Looking through crystals of space group C2/m that contain palladium for a given shear modulus

Here we search among 9 crystals of space group C2/m that contain palladium for one with a shear modulus of 43.7 GPa, within 2.0 GPa. Each candidate is calculated in turn with PET-OMat-S in UPET. Earlier calculations provide the formation energy of every candidate. We collect them in the following table.

```json
[
  {"candidate": "HgPdPtTe3", "formation energy (eV/atom)": -0.3548},
  {"candidate": "AgHgPd2", "formation energy (eV/atom)": -0.0790},
  {"candidate": "MnCoPd2", "formation energy (eV/atom)": -0.0082},
  {"candidate": "Cu3Au4PdSn4", "formation energy (eV/atom)": -0.1694},
  {"candidate": "AgAuPd2", "formation energy (eV/atom)": -0.0877},
  {"candidate": "Au4Pd", "formation energy (eV/atom)": -0.0766},
  {"candidate": "Co6Pd", "formation energy (eV/atom)": 0.0444},
  {"candidate": "AuPd3Sn4", "formation energy (eV/atom)": -0.4268},
  {"candidate": "Cu2Pd5", "formation energy (eV/atom)": -0.0673}
]
```

Among crystals of space group C2/m that contain palladium, a higher formation energy has mostly gone together with a higher shear modulus in earlier results. This helps us decide which candidate to try. MnCoPd2 goes first, with a shear modulus of 59.0 GPa. That is too high, so next comes a crystal with a lower formation energy: AgAuPd2, whose formation energy is -0.0877 eV/atom. It gives 41.4 GPa. Drawing a straight line through the last two points, we expect the target at a formation energy of roughly -0.0773 eV/atom. Au4Pd, with -0.0766 eV/atom, is nearest among those left. Its result is 20.5 GPa. Au4Pd takes us further from the target, which the rule of thumb does not predict. The formation energy alone does not decide the outcome, so the search goes on. To bring the result up, we choose Cu2Pd5, whose formation energy is higher at -0.0673 eV/atom. The calculation gives 44.5 GPa. So this is the crystal in question, and no further candidates need to be checked.